Search over strain along [110] under uniaxial stress for a chosen volume per atom in Ti2TaNbRu4 (P4/mmm)

Runs with r2SCAN in VASP 6.6.1 are used to locate the strain along [110] under uniaxial stress at which the volume per atom of Ti2TaNbRu4 (P4/mmm) equals 15.176 Å³, within 0.009 Å³. Settings that can be run are limited to -2, -1, 0, +1 and +2 %.

At 0 % the first run gives 15.137 Å³. Current value: too low. Since stretching a crystal usually gives it more volume, the next setting is +1 %. Result: 15.179 Å³. That meets the target 15.176 Å³ within tolerance. Search stopped after two runs. By interpolation between the runs, the exact value 15.176 Å³ corresponds to about +0.93 %.